**Search over biaxial strain in the (0001) plane for a prescribed density of AlGaO3 (R-3)**

The aim here is to find the biaxial strain in the (0001) plane for which AlGaO3 (R-3) has a density of 5.00 g/cm³, to within 0.01 g/cm³. Calculations were carried out with the unnamed plane-wave code at the PBE level. Runs are available at -1.6, -0.8, 0, +0.8 and +1.6 % and at no other settings.

The first run, at 0 %, gives 5.11 g/cm³. Given that stretching a crystal usually lowers its density, and that the value found so far is too high, the search continues at +0.8 %. The result there is 5.06 g/cm³.

From the last two runs, a linear estimate puts the target at approximately +1.76 %. At +1.6 %, the closest available setting, the value is 5.00 g/cm³. As this falls within the tolerance, the search stops, having taken three runs in total.